# Tuning the maximum zone-centre phonon frequency without LO shift of SnO2 (rutile) by varying the biaxial strain in the (100) plane

At which biaxial strain in the (100) plane does the maximum zone-centre phonon frequency without LO shift of SnO2 (rutile) come to 726 cm⁻¹, within 1 cm⁻¹? We answered this with PBEsol calculations in SIESTA. Only -0.75, 0, +0.75 and +1.5 % are available as settings for the runs.

The first run, at 0 %, gives 722 cm⁻¹. The value is too low, and one run does not show which way to go. A run at −0.75 % gives 726 cm⁻¹. This meets the target within the tolerance. The search required two runs.